Calculations (PET-MAD-S 1.6, UPET) are used to find at which share of Mo replaced by Nb the lattice parameter c of MoN (NiAs type) equals 5.85 Å, to within 0.01 Å. The available settings are limited to 0, 33.3, 50, 83.3 and 100 %.

The first run is made at 0 %. Result: 5.70 Å.

Since the first run, at the outermost setting, came out too low, the search is confined to the settings on one side of it. The next run, at 33.3 %, gave 5.74 Å.

The value moved toward the target without reaching it. At 83.3 %, further along, 5.82 Å is obtained.

Right direction, too short a step. A run further on, at 100 %, gives 5.85 Å.

This meets the target of 5.85 Å within the tolerance. No further runs were made.

All runs described above are listed below in the order in which they were carried out.

```
share replaced (%)  c (Å)
0                    5.70
33.3                 5.74
83.3                 5.82
100                  5.85
```